For 10 crystals that contain calcium, the aim is to find one with a band gap of 1.92 eV (tolerance 0.10 eV). The band gap was obtained one candidate at a time, using revPBE in ABINIT. Prior to these calculations, the geometries were relaxed using another method, PBEsol.

The following table lists the mean atomic mass of the candidates, which is known beforehand.

| candidate | mean atomic mass (u) |
|---|---|
| Ca2ZrTiO6 (P4/mmm) | 32 |
| Ba2CaReS6 (I4/m) | 69 |
| BaSrCaReS6 (I-4) | 64 |
| SrCaTi2O6 (I-42m) | 32 |
| Sr2CaReS6 (I4/m) | 59 |
| Ca2ZrTiO6 (Amm2) | 32 |
| CaTi2PbO6 (I-42m) | 44 |
| Ca2ZrTiO6 (Fm-3m) | 32 |
| BaCaTi2O6 (I-42m) | 37 |
| Ca2ZrTiO6 (I4/m) | 32 |

Since earlier results for crystals that contain calcium show that a smaller band gap is mostly found together with a higher mean atomic mass, the candidates were chosen accordingly.

1. The search begins with Ca2ZrTiO6 (Amm2). Its band gap comes out as 2.87 eV.
2. This is too high, so a crystal with a higher mean atomic mass is taken next: CaTi2PbO6, with a mean atomic mass of 44 u. It gives 1.92 eV.

This is therefore the crystal that was being looked for, with the target of 1.92 eV met within tolerance.